### Which share of Se replaced by S gives Bi2Se3 (Pnma) the required mean nearest-neighbour distance

We search for the share of Se replaced by S that brings the mean nearest-neighbour distance of Bi2Se3 (Pnma) to 2.75 Å within 0.01 Å, using PBEsol in the unnamed code. The setup permits calculations at 0, 33.3, 66.7, 83.3 and 100 % and at no other settings.

The search begins at 66.7 %, which gives 2.70 Å.

The value falls short of the target. A single run gives no direction, so we try 100 % next and get 2.68 Å.

The change goes the wrong way. The next run, at 0 % on the other side, gives 2.80 Å.

The straight line through the two latest runs hits the target at about 42 %. We take 33.3 %, the nearest setting, and obtain 2.75 Å.

That result meets the tolerance, and the search ends after four runs.